# Identifying, among crystals that contain indium, a crystal with the required band gap

There are 10 crystals that contain indium to choose from, and the aim is a band gap of 0.43 eV, within 0.05 eV. Each candidate's band gap is computed separately at the r2SCAN level in GPAW. Previous calculations provide the formation energy for all of the candidates. These values are given below.

```
candidate	structure	formation energy (eV/atom)
In2Ni3Bi2	C2/m	-0.04
AlGa3InSb4As	Cm	-0.28
GaIn2SbAs2	Cm	-0.33
InCu3Ag2Sn2	Pm	0.10
AlIn5As6	Cm	-0.43
AlInO3	R3c	-2.50
In4As3P	I-42m	-0.39
In3SbAs2	Imm2	-0.33
Al3In3As5P	Cm	-0.50
Al3InBi3As	Cm	-0.12
```

In earlier results for crystals that contain indium, the formation energies and band gaps have mostly moved in opposite directions, a higher formation energy usually meaning a smaller band gap. The selection follows this pattern. First in line is In4As3P, with a calculated band gap of 0.33 eV. Being too low, the result points towards a lower formation energy. The choice falls on AlIn5As6 (-0.43 eV/atom), which gives 0.41 eV. This is the crystal that was looked for, and no further candidates need be examined.